For HfTi3O8 (Cmmm), which biaxial strain in the (100) plane brings the in-plane stress to 11.77 GPa, within 1.00 GPa? We calculate it with r2SCAN, using VASP. The settings we can actually compute are -3, -1.5, +1.5 and +3 %, and no others.

The first run, at +1.5 %, gives 8.43 GPa.

The current value is too low, and more stretching needs more tensile stress. So the next run uses +3 %. The result is 15.54 GPa.

The target 11.77 GPa falls between the results for +1.5 % and +3 %, which sit next to each other in the list of settings. Both miss the tolerance. The best we can do is +1.5 %, with 8.43 GPa. Interpolating linearly, the target would be hit at about +2.2 %.